Find the biaxial strain in the (0001) plane at which La2CrNiO6 (R-3) has a volume per atom of 11.76 Å³, within 0.02 Å³. The runs use PBEsol in Quantum ESPRESSO 7.5. We may compute the crystal at 0, +1, +2 and +3 % and at no other setting.

The first run, at 0 %, gives 11.36 Å³. So far the result is too low, and stretching a crystal usually gives it more volume. This points to +2 %, which gives 11.62 Å³. A straight line through the last two runs reaches the target at about +3.1 %. The nearest available setting is +3 %, which gives 11.75 Å³. Close enough to 11.76 Å³, within the tolerance. Done.